## Adjusting pressure to reach a set mean nearest-neighbour distance for NiRuGe2 (P2_1)

The mean nearest-neighbour distance of NiRuGe2 (P2_1) is to be brought to 2.4111 Å (tolerance 0.0010 Å) by varying the pressure. Each run uses MACE-MPA-0 in MACE 0.3.16. The calculations can be done at 0, 4, 8 and 12 GPa and at no other settings.

Starting at 0 GPa, the result is 2.4350 Å. Value too high at this point. Because pressure usually brings the atoms closer together, the correction points toward 8 GPa. Run at 8 GPa: 2.4186 Å.

Straight-line estimate: 11.7 GPa. Next run at the nearest available setting, 12 GPa. Result 2.4110 Å. The target was 2.4111 Å, and this result is within tolerance. Done.

The table gives every run in order of execution.

\begin{tabular}{lr}
\hline
pressure (GPa) & mean nearest-neighbour distance (Å) \\
\hline
0 & 2.4350 \\
8 & 2.4186 \\
12 & 2.4110 \\
\hline
\end{tabular}